The target is a minimum direct gap of 5.459 eV for CaSnO3 (R-3), within 0.020 eV, and the variable to adjust is the pressure. Each run was a calculation with HSE06@PBE in GPAW. All structures had first been relaxed with PBEsol, and these relaxed structures were then used for the calculations. Only a fixed set of settings was available for the calculations, namely 0, 3, 6, 9 and 12 GPa, so the answer has to be one of these.

At 0 GPa, the first calculation gives 4.994 eV. The first run used the setting at one end of the available range, and the value it gave was too low. This meant that only the settings on one side of it were left to try, so the next run used 6 GPa, which gave 5.269 eV. A straight line through the last two runs reaches the target at about 10.1 GPa. The nearest available setting is 9 GPa, which gives 5.369 eV. The last two runs, joined by a straight line, point to about 11.7 GPa. At 12 GPa, the closest setting to that, the value is 5.458 eV. As this falls within the tolerance, no further runs were needed.